### Share of Na replaced by Li as a control on the volume per atom of Na (hcp)

Which share of Na replaced by Li gives Na (hcp) a volume per atom of 20.7 Å³, within 0.8 Å³? We answer this with PBEsol calculations in VASP 6.6.1. We treat the settings as a discrete list: 0, 33.3, 83.3 and 100 %. A run at any value outside this list is not possible.

We start with 0 % and obtain 36.3 Å³. Our first choice is the setting at one end of the range, and the result is too high. Only one side is left to search. We continue with 83.3 %, which gives 22.8 Å³. If we draw a straight line through the last two results, it hits the target near 96 %. At 100 %, the nearest setting, we obtain 20.1 Å³. The result matches 20.7 Å³ within the tolerance, which ends the search.